The question was which pressure gave CdGeAs4P2 (P-6m2) a volume per atom of 16.65 Å³, within 0.10 Å³. It was answered with calculations using PBEsol in VASP. Only the settings 0, 3, 6 and 12 GPa were available for the runs.

The first run, at 0 GPa, gave 18.72 Å³. The current value was too high, and pressure lowers the volume per atom. Accordingly, 6 GPa was chosen as the next setting. Its run gave 17.54 Å³. From the last two runs, a linear estimate placed the target near 10.5 GPa. The nearest available setting, 12 GPa, gave 16.71 Å³. The tolerance was met at this point, and the search ended.